Which of the crystals that contain carbon has the wanted minimum direct gap

Target: a minimum direct gap of 1.517 eV, within 0.100 eV. The candidates are 9 crystals that contain carbon. We run AM05 calculations in VASP, one crystal after another.

For all candidates, the mean atomic mass is known in advance:

```json
[
  {"candidate": "SnC", "structure": "P3m1", "mean atomic mass (u)": 65.36},
  {"candidate": "GeC", "structure": "wurtzite", "mean atomic mass (u)": 42.32},
  {"candidate": "Be2C", "structure": "antifluorite", "mean atomic mass (u)": 10.01},
  {"candidate": "ZrSiC2", "structure": "R3m", "mean atomic mass (u)": 35.83},
  {"candidate": "Si3GeC4", "structure": "Cm", "mean atomic mass (u)": 25.62},
  {"candidate": "Rb2PdC2", "structure": "P-3m1", "mean atomic mass (u)": 60.28},
  {"candidate": "ZrC", "structure": "zinc blende", "mean atomic mass (u)": 51.62},
  {"candidate": "Mg2Ag2CS", "structure": "P4mm", "mean atomic mass (u)": 51.40},
  {"candidate": "SiC", "structure": "wurtzite", "mean atomic mass (u)": 20.05}
]
```

Among crystals that contain carbon, a higher mean atomic mass mostly goes with a smaller minimum direct gap. This comes from earlier results. It helps us pick the next candidate.

1. We start with Be2C. The result is 4.083 eV.
2. Since the value is too high, we look for a higher mean atomic mass. GeC has 42.32 u. It gives 2.822 eV.
3. Too high. We move to a higher mean atomic mass and try Rb2PdC2 (60.28 u). The result is 1.530 eV.

This crystal matches the target within the tolerance. The search is done.